# Density of Fe3NiB2 (Fmm2) as a function of share of Fe replaced by Co

At which share of Fe replaced by Co does the density of Fe3NiB2 (Fmm2) come to 7.92 g/cm³, within a tolerance of 0.03 g/cm³? This is established through calculations with PBEsol using VASP. The set of permitted settings comprises 0, 33.3, 66.7 and 100 % and nothing beyond these.

The search begins at 66.7 %, where the result is 8.29 g/cm³. As the value is too high and the direction of change is not yet known, a second run at 100 % is performed, with a result of 8.51 g/cm³. According to a linear estimate from the last two runs, the target lies at about 11 %. The calculation is carried out at 0 %, the nearest available setting, and produces 7.92 g/cm³. The run at 0 %, giving 7.92 g/cm³, satisfies the target of 7.92 g/cm³ after three runs.